This section searches for the pressure that gives Si (diamond) a lattice parameter a of 5.436 Å, within 0.005 Å, using PBE in ABINIT 10.8.3. Only the settings 0, 1.5, 3, 4.5 and 6 GPa can be used for runs.

We start at 0 GPa and obtain 5.469 Å. The next run uses 1.5 GPa. It was chosen because the value so far is too high and because pressure usually shortens the lattice parameters. The result is 5.439 Å. With that, the target is reached within the tolerance and the workflow stops.